# ScZnInO4 (R3m): adjusting strain along [1-100] under uniaxial stress to reach a set volume per atom

The volume per atom of ScZnInO4 (R3m) should come to 12.94 Å³, within 0.01 Å³. The strain along [1-100] under uniaxial stress that achieves this is sought with MACE-MPA-0+D3(BJ) in MACE. The available settings are -3, -1.5, 0, +1.5 and +3 %, and nothing in between can be run.

Run one: 0 %, giving 12.83 Å³. Current value: too low. It is known that stretching a crystal usually gives it more volume. Accordingly, +3 % comes next and gives 12.93 Å³. That is within the tolerance of the target, so the search ends.